The task was to determine at which share of Te replaced by Se TaVTe8 (P422) has a formation energy of -0.321 eV/atom to within 0.010 eV/atom. I answered it with PET-OMat-S runs in UPET. In this setup, runs are possible only at 0, 37.5, 50, 87.5 and 100 %.

The first run, at 50 %, gave -0.352 eV/atom. With the value too low and only one run done, I chose 0 % as a probe. It gave -0.223 eV/atom. From a straight line through the last two runs I expected the target near 38 %. The run at 37.5 %, the nearest setting, gave -0.318 eV/atom. The result lies within the tolerance of the target, so no further runs are needed.